### Selecting from crystals that contain niobium by shear modulus

Among 11 crystals that contain niobium, one with a shear modulus of 43 GPa is sought. The tolerance is 4 GPa. Candidates are calculated one after another with PET-OMat-S+D3(BJ) in UPET 0.3.1. For each candidate, the volume per atom is already known from previous calculations. The table collects these values.

| candidate | structure | volume per atom (Å³) |
|---|---|---|
| NbF5 | I4/m | 14.9 |
| TaNbSb2 | Cc | 20.8 |
| BaTa2Nb2O11 | R-3m | 17.1 |
| TaNb2Bi3 | Cm | 22.5 |
| TaNb2N3 | Cm | 10.8 |
| TaNb2AsO10 | P-4 | 13.5 |
| NbBiCl8 | C2/m | 28.4 |
| NbRuP | half-Heusler | 16.3 |
| NbBiI8 | C2/m | 38.9 |
| NbI2Cl2 | Immm | 29.9 |
| TaNbP2 | C2 | 15.5 |

The choice of candidates is guided by earlier results. For crystals that contain niobium, those with a larger volume per atom mostly have a lower shear modulus.

The search starts with NbF5. The result is 15 GPa.

Too low a value calls for a smaller volume per atom. The next candidate is TaNb2N3, at 10.8 Å³. The result is 225 GPa.

The straight line through the last two results points to a volume per atom of about 14.4 Å³. The next candidate is TaNb2AsO10, at 13.5 Å³. Its value is 45 GPa.

This is within the tolerance. This crystal is the one sought.